The goal is the biaxial strain in the (10-10) plane at which Cu (hcp) has a volume per atom of 11.00 Å³, to within 0.01 Å³. Each run uses LDA in SIESTA. Runs are possible only at 0, +0.75, +1.5 and +2.25 %.

We start at 0 % and get 10.84 Å³.

So far the result is too low. We know that stretching a crystal usually gives it more volume. That points to +1.5 %, which gives 11.00 Å³.

The target is 11.00 Å³, and this result lies within the tolerance. We stop here.